**Which of the crystals of three elements reaches a given effective hole mass**

The question here is which of 12 crystals of three elements reaches an effective hole mass of 1.214 mₑ, within 0.040 mₑ. Candidates are calculated one after the other with r2SCAN, using GPAW. All crystal structures in this set come from an earlier relaxation with PBEsol.

Earlier calculations give the band gap for every candidate, as shown in the following table.

```
candidate,structure,band gap (eV)
Al2AsP,Cm,2.114
ScGaO3,R3m,2.608
ZnBeS2,P-4m2,3.482
RbAgBr2,P-3m1,2.789
GaBP2,P-4m2,0.630
Li5SbO,F-43m,1.294
Cd4SeS3,P3m1,1.245
YAlO3,P6_3/mmc,4.426
AlGa2N3,I-4m2,3.076
Al2AsP,F-43m,1.765
Al2InP3,I-4m2,1.886
Al2SbAs,P3m1,0.779
```

Among crystals of three elements, earlier results suggest that a larger band gap mostly goes with a larger effective hole mass. The search uses this to choose the next candidate. First, GaBP2 is calculated. Its effective hole mass is 0.243 mₑ. To bring the result up, the search picks a crystal with a larger band gap: YAlO3 (4.426 eV). It gives 1.204 mₑ. It matches the target of 1.214 mₑ, so the search ends here.